**Searching films with (001) faces for a given work function**

Among 10 films with (001) faces, one with a work function of 3.00 eV is sought, within 0.04 eV. The work function comes from PBEsol runs in GPAW 26.7.0, one candidate after the other.

Each candidate's mean nearest-neighbour distance is already known from earlier calculations, as listed below.

```
candidate      crystal structure                     film  mean nearest-neighbour distance (Å)
BaPb(001)                   Cmcm                   14.4 Å                                 3.34
HfMoSi(001)                 Pnma                   12.2 Å                                 2.56
NbAl12(001)                 Im-3                   11.4 Å                                 2.72
Co2C(001)                   Pnnm                    7.1 Å                                 1.85
Ti2Zn(001)                     –  11 Å, Ti at the surface                                 2.70
Ta2NbSi6(001)               C222                    6.6 Å                                 2.60
PtRu2(001)                  Immm                   16.3 Å                                 2.63
Co2SiGe(001)                P2_1                    4.5 Å                                 2.27
In(001)                      fcc                   11.7 Å                                 3.29
ScGe(001)                   Cmcm                    5.6 Å                                 2.66
```

Earlier results for films with (001) faces show that those with a larger mean nearest-neighbour distance mostly have a smaller work function. This guides the choice of candidate.

The search starts with Ta2NbSi6(001), which gives 4.27 eV. Too high. Next comes BaPb(001), with a larger mean nearest-neighbour distance of 3.34 Å. Result: 2.99 eV. That matches 3.00 eV within the tolerance. The search stops after two runs.